## Searching crystals that contain indium for a target formation energy

The aim is to find a crystal among 9 crystals that contain indium whose formation energy is -1.70 eV/atom, accurate to 0.03 eV/atom. Candidates are run one at a time with HSE06 in VASP.

We already have the mean nearest-neighbour distances of all the candidates from earlier work:

```
candidate,mean nearest-neighbour distance (Å)
GaInCdSiAs4 (I-4),2.44
InCd2CuSe4 (I-42m),2.53
ZnIn2Se2S2 (Cmm2),2.43
Sc2AlInN4 (P2/m),2.18
YAl2InN4 (P2/m),2.14
AlIn3O4 (Amm2),2.01
In2AgAsSe2 (I-4m2),2.63
AlGa4In3As8 (Pm),2.49
In4CdP4S (R3m),2.53
```

In earlier work on crystals that contain indium, the formation energy has generally been higher where the mean nearest-neighbour distance is larger, so we pick candidates with that in mind.

The first candidate is In4CdP4S, and its formation energy comes out as -0.40 eV/atom.

The result is too high. Choosing a smaller mean nearest-neighbour distance, we take AlIn3O4, whose mean nearest-neighbour distance is 2.01 Å, and get -1.69 eV/atom.

The result meets the target of -1.70 eV/atom, so this is the crystal we wanted.